# Finding the biaxial strain in the (0001) plane at which Li2TaNbO6 (R3) reaches a given volume per atom

Problem: find the biaxial strain in the (0001) plane for which the volume per atom of Li2TaNbO6 (R3) equals 10.683 Å³ within a tolerance of 0.040 Å³. Calculations use PBE in VASP. Consider only -2.4, -1.2, 0, +1.2 and +2.4 %, since runs at any other setting are not possible here.

The run at 0 % returns 10.850 Å³. The current result is too high. It is known that stretching a crystal usually gives it more volume. The search therefore moves to -1.2 %, which gives 10.662 Å³.

This lies within the tolerance, and the search ends. An interpolation between the calculated points places an exact 10.683 Å³ at roughly -1.07 %.